We had 10 crystals of four elements and wanted one with a shear modulus of 24 GPa, give or take 3 GPa. Each candidate took its own PET-OMAD-S calculation in UPET, one after the other. Earlier calculations had already given us the volume per atom of all the candidates. They are listed here.

| candidate | structure | volume per atom (Å³) |
|---|---|---|
| NaSc2HgTe4 | P4/mmm | 26.431 |
| Na2Li4HgPb | P4/mmm | 20.413 |
| Ba2Hf2P3Cl3 | P-6m2 | 23.676 |
| CaGaSnH | P3m1 | 19.474 |
| Ru2MoSi4Ge2 | Cm | 13.986 |
| Hf5TaCN5 | P3m1 | 11.357 |
| AlGaAg2Te4 | I-4 | 30.020 |
| ScAl2InN4 | P4mm | 10.272 |
| Li2HfMoO6 | R3 | 10.533 |
| Cd6Te2Se3S | Cm | 29.420 |

Earlier work on crystals of four elements had shown that a larger volume per atom mostly meant a lower shear modulus, so we chose accordingly. First up was Li2HfMoO6. Its shear modulus was 68 GPa. That was too high, so the next crystal had a larger volume per atom. It was CaGaSnH, with 19.474 Å³, and it gave 26 GPa. That matched the target of 24 GPa, and the search ended after two runs.